Calculations with LDA, carried out in VASP, are used to find the biaxial strain in the (0001) plane that brings the strain normal to the plane of In2SbP (P3m1) to -0.26 %, within 0.06 %. Of all possible settings, only -1, -0.5, +0.5 and +1 % are covered by calculations.

The first run, at +1 %, gives -0.55 %. The value so far is too low. Since a crystal that is stretched in a plane usually gets thinner across it, the next setting is -0.5 %, on the side this points to. It gives 0.28 %. On a straight line through the previous two results the target falls at about +0.48 %. Running at +0.5 %, the nearest setting, gives -0.28 %. The search is complete after three runs, since the result lies within the tolerance.